Among 15 crystals of space group Pmn2_1, the search looks for a density of 11.44 g/cm³, within 0.20 g/cm³. Each candidate receives its own calculation with PBEsol in GPAW 26.7.0. Each candidate comes with a known mean atomic mass, given below.

| candidate | mean atomic mass (u) |
|---|---|
| FeTeS | 71.83 |
| Ni4SiGe | 55.91 |
| Zr2SiGe | 70.79 |
| PdPtSiGe | 100.55 |
| CuAgPdSn | 99.14 |
| Zr2SiAs | 71.36 |
| Ge3C | 57.48 |
| SnSiO4 | 35.13 |
| ZrHfSiGe | 92.61 |
| CoPdGe2 | 77.65 |
| AgGaS2 | 60.43 |
| AuRuGe2 | 110.82 |
| ZrHfSi2 | 81.47 |
| Au3PS4 | 93.77 |
| Ru2SiGe | 75.71 |

In earlier results for crystals of space group Pmn2_1, the density is mostly higher when the mean atomic mass is higher. The candidates are chosen with this in mind.

The first result, for CoPdGe2, is 9.03 g/cm³. Too low. A candidate with a higher mean atomic mass follows, namely PdPtSiGe at 100.55 u, and yields 10.84 g/cm³. A linear estimate from the last two results places the target near a mean atomic mass of 108.14 u. The closest candidate left is AuRuGe2, at 110.82 u, which yields 11.37 g/cm³. This crystal meets the target of 11.44 g/cm³, so no further candidate follows.